This search covers 10 crystals of three elements. The target is a volume per atom of 31.76 Å³, with a tolerance of 0.90 Å³, and I calculate the candidates singly with r2SCAN+rVV10+SOC in the unnamed plane-wave code.

Here is the mean atomic mass of every candidate, known in advance.

| candidate | structure | mean atomic mass (u) |
|---|---|---|
| In3As2N | Cmc2_1 | 85 |
| AlWN2 | P3m1 | 60 |
| ZrHfS4 | P2/m | 66 |
| GeSb2Te4 | R3m | 118 |
| GaCuTe2 | I-42d | 97 |
| Ti6BC3 | Amm2 | 33 |
| GeBi2Te4 | R3m | 143 |
| TlAsF6 | R-3 | 49 |
| Cd2TeSe | P-4m2 | 108 |
| HgPb3Se4 | P-43m | 142 |

Among crystals of three elements, earlier results show that a higher mean atomic mass mostly goes with a larger volume per atom. I let this guide which candidate to try. The first calculation, for Ti6BC3, gives 10.83 Å³. The value is too low. So the next pick is GeSb2Te4, whose mean atomic mass is higher, at 118 u. It gives 31.56 Å³. This crystal meets the target of 31.76 Å³, and I stopped the search here.